Among 11 crystals of space group P4/nmm, one with a Debye temperature of 367.5 K ± 10.0 K is sought. Each candidate is calculated in turn, using PBE in VASP 6.6.1.

Previously calculated volumes per atom of the candidates are as follows.

```
candidate  volume per atom (Å³)
AgIr                      16.08
LiScCoH5                   8.35
BaZnAsF                   21.91
WO3                       14.34
ZrSnTe                    24.71
BaZnNF                    16.46
KMgSb                     32.59
WSiAs                     15.70
BaZnSbF                   24.70
BaZnPF                    20.70
LiBeAs                    14.51
```

Among crystals of space group P4/nmm, a larger volume per atom mostly goes with a lower Debye temperature, according to earlier results. The search uses this.

The first candidate is LiScCoH5, with a Debye temperature of 579.8 K. Too high. Next is BaZnPF, with the larger volume per atom of 20.70 Å³, giving 293.8 K. From a straight line through the last two points, the target corresponds to a volume per atom of about 17.52 Å³. BaZnNF, at 16.46 Å³, comes nearest among those left and yields 261.6 K. The result for BaZnNF moved away from the target, against the rule of thumb. Volume per atom is not all that counts. The search continues. Since the result is too low, WO3 is chosen next for its smaller volume per atom (14.34 Å³). Its calculation yields 500.9 K. By a linear estimate from the last two results, the target lies at about 15.52 Å³ in volume per atom. Next is WSiAs (15.70 Å³): 371.7 K. This crystal satisfies the search for 367.5 K. Total: five runs.